The question was which of 17 crystals that contain nickel has a maximum zone-centre phonon frequency without LO shift of 158 cm⁻¹, within 20 cm⁻¹. The maximum zone-centre phonon frequency without LO shift was calculated with SevenNet-0 in SevenNet, for one candidate at a time.

The table below gives the mean nearest-neighbour distance for each candidate, as obtained in earlier calculations.

| candidate | structure | mean nearest-neighbour distance (Å) |
|---|---|---|
| NiRu3Si4 | Pm | 2.4238 |
| MnCoNi5Cu | Pmmm | 2.4619 |
| NiAuPd4Sn2 | Pmmm | 2.8044 |
| Ni2Cu2N | P4/mmm | 2.0194 |
| Fe2NiPt | I4/mmm | 2.5794 |
| Al5Ni4Cu | P4/m | 2.4963 |
| FeCo3Ni3Pd | P-4m2 | 2.4888 |
| Ni2PtRuSi4 | Pm | 2.3825 |
| Fe2NiCu | R-3m | 2.4941 |
| Al5Co4Ni | P4/m | 2.4673 |
| NiIrSi2 | Pmm2 | 2.3787 |
| NiCu7Ag2Pt2 | Pmmm | 2.5964 |
| V2Ni2N | P4/mmm | 2.0542 |
| Fe2Co2NiPt | P4mm | 2.4704 |
| Ni3Pt | Cu3Au type | 2.5797 |
| Ti2Al2NiCu2Pt | P-4m2 | 2.6008 |
| FeNi2 | I4/mmm | 2.4428 |

For crystals that contain nickel, a larger mean nearest-neighbour distance has been found in earlier results to go mostly with a lower maximum zone-centre phonon frequency without LO shift. The choice was guided by this.

The first calculation was done for Ti2Al2NiCu2Pt and gave a maximum zone-centre phonon frequency without LO shift of 274 cm⁻¹. The result exceeded the target, and NiAuPd4Sn2, whose mean nearest-neighbour distance was 2.8044 Å, was chosen for its larger mean nearest-neighbour distance. It gave 163 cm⁻¹. This lies within the tolerance, and the search was stopped after two runs, with this crystal as the result.